For GeBi2Te4 (single layer), the biaxial strain in its plane required to bring the minimum direct gap to 0.730 eV, within 0.010 eV, was established by a series of HSE06 calculations with VASP. The crystal structures had been relaxed beforehand with PBE. No runs are possible at settings other than 0, +1, +2 and +3 %.

The search was started at +3 %, where 0.659 eV was found.
The first run was performed at an end of the range of settings and fell short of the target. The remaining candidates therefore lay on one side only, and the calculation was repeated with +1 %, giving 0.799 eV.
Linear estimation from the last two runs gives approximately +2.0 %. The calculation was therefore performed at +2 %, the nearest setting available, and gave 0.729 eV.
Agreement within the tolerance was thereby reached after three runs, and the search was ended.